Out of 12 crystals that contain sulfur, I looked for one with a band gap of 1.7 eV, within 0.1 eV. Each candidate was calculated in turn using PW91 in Quantum ESPRESSO 7.5. The crystal structures had already been relaxed with r2SCAN before these calculations were done.

The mean atomic mass of each candidate is already known and is listed in the table below.

| candidate | structure | mean atomic mass (u) |
|---|---|---|
| SnS2 | I-42d | 61 |
| Zn2SeS | P3m1 | 60 |
| ZnBeTeS | Cm | 59 |
| Pb2TeS | P4/nmm | 144 |
| Cd3Se2S | Cmc2_1 | 88 |
| Cd6TeSe4S | Cm | 96 |
| K2S | antifluorite | 37 |
| Tl3AsSeS2 | Cm | 119 |
| Ba2AuSbS4 | Pmmm | 90 |
| Cd2SeS | P3m1 | 84 |
| Tl3AsS3 | R3m | 112 |
| Tl3AsSe2S | Cm | 125 |

Previous results indicate that, for crystals that contain sulfur, those with a higher mean atomic mass tend to have a smaller band gap. I used this to select the candidates. For the first candidate, Tl3AsSe2S, the band gap is 0.7 eV. Since the result is too low, I moved to Cd2SeS, whose mean atomic mass is lower at 84 u, and this gives 0.6 eV. This is further from the target than before, despite the mean atomic mass of Cd2SeS, so the mean atomic mass alone cannot guide the search. I carried on nonetheless. Since the result is too low, I moved to K2S, whose mean atomic mass is lower at 37 u, and this gives 2.4 eV. The last two results give a linear estimate of about 55 u for the mean atomic mass. Among those left, ZnBeTeS comes nearest at 59 u, and its result is 1.8 eV. Since this is within the tolerance, the search ended here with the crystal that was being looked for, having needed four runs.